# Searching among crystals of space group F-43m for a wanted maximum instantaneous d-shell moment

In this part I wanted to find out which of 11 crystals of space group F-43m has a maximum instantaneous d-shell moment of 1.801 μB, within 0.070 μB. I calculated the maximum instantaneous d-shell moment for one candidate at a time with PBEsol+DMFT in w2dynamics. The crystal structures used here had already been relaxed with PBEsol. DMFT describes the paramagnet at 600 K. The table below lists the maximum lasting d-shell moment of each candidate, taken from earlier calculations.

| candidate | max. lasting moment of a d shell (μB) |
|---|---|
| MnFeRhSi | 3.4 |
| MgTiGaIr | 0.0 |
| TiMnRhGe | 0.1 |
| TaNbCo4 | 0.2 |
| BaTiGaIr | 0.1 |
| ZrTaV4 | 0.3 |
| CrFeCoGe | 2.2 |
| Fe2CoGe | 2.5 |
| TiZnGaIr | 0.0 |
| MgMn2Co | 3.2 |
| Mn2GaCo | 2.6 |

For crystals of space group F-43m, earlier results suggest that the maximum instantaneous d-shell moment is mostly larger when the maximum lasting d-shell moment is larger. I used this rule to pick candidates.

For CrFeCoGe, the first candidate, I got a maximum instantaneous d-shell moment of 2.813 μB. Because the result was too high, I looked for a smaller maximum lasting d-shell moment and chose ZrTaV4 at 0.3 μB. I got 1.894 μB. The value was too high. I therefore picked TiMnRhGe, with a smaller maximum lasting d-shell moment of 0.1 μB, and got 1.796 μB. So this is the crystal I was searching for, and I stopped at this point.